**Tuning the volume per atom of CoNiSiGe (Pmm2) through the biaxial strain in the (010) plane**

This search seeks the biaxial strain in the (010) plane for which the volume per atom of CoNiSiGe (Pmm2) equals 11.66 Å³ within 0.02 Å³. All runs are PBEsol calculations in VASP. Only the settings -2.4, -1.2, 0, +1.2 and +2.4 % are available for calculation.

A first calculation at −1.2 % gives 11.71 Å³.

The search has so far given a value that is too high. We used the fact that stretching a crystal usually gives it more volume to choose the next setting. That setting is −2.4 %. The result is 11.59 Å³.

Between −2.4 % and −1.2 % there is no further setting to try. The results for these two settings enclose the target of 11.66 Å³. Neither is close enough to it. The best available choice is −1.2 %, which gives 11.71 Å³. A linear estimate puts the target at about −1.7 %.